The search concerns which of 13 crystals that contain molybdenum has a volume per atom of 15.65 Å³ to within 0.60 Å³. Candidates are evaluated one by one using optB88-vdW in CP2K. The following table gives the mean atomic mass of each candidate, which is known in advance.

<table>
<tr><th>candidate</th><th>structure</th><th>mean atomic mass (u)</th></tr>
<tr><td>TaReMo2S8</td><td>Imm2</td><td>67.96</td></tr>
<tr><td>MoSnTeSe3</td><td>P3m1</td><td>96.53</td></tr>
<tr><td>Nb2Mo2CN3</td><td>P3m1</td><td>53.97</td></tr>
<tr><td>Ti2Mo2Si5Ge3</td><td>Amm2</td><td>53.83</td></tr>
<tr><td>Ta2NbMoC4</td><td>R3m</td><td>74.85</td></tr>
<tr><td>PdMoTe4</td><td>P2/m</td><td>118.80</td></tr>
<tr><td>Al5AgWMo</td><td>P4/mmm</td><td>65.32</td></tr>
<tr><td>WMoSe2S2</td><td>P3m1</td><td>83.64</td></tr>
<tr><td>Mo2TeSe3</td><td>P3m1</td><td>92.74</td></tr>
<tr><td>W3MoTe6Se2</td><td>Pm</td><td>130.92</td></tr>
<tr><td>MoSi2</td><td>I4/mmm</td><td>50.71</td></tr>
<tr><td>Ta2Mo2Si5Ge3</td><td>Amm2</td><td>76.01</td></tr>
<tr><td>ReMoS4</td><td>C2/m</td><td>68.40</td></tr>
</table>

For crystals that contain molybdenum, it is known from earlier results that the volume per atom is mostly larger where the mean atomic mass is higher. This relation is applied when candidates are chosen.

ReMoS4 is calculated first and gives 18.26 Å³. A lower mean atomic mass is sought next because the value is too high, and Nb2Mo2CN3, with a mean atomic mass of 53.97 u, gives 10.86 Å³. Taking a straight line through the preceding two results, a mean atomic mass near 63.31 u is predicted. Among the remaining crystals, Al5AgWMo (65.32 u) is nearest and yields 15.74 Å³. This result is within the tolerance, so this crystal was identified as the one sought.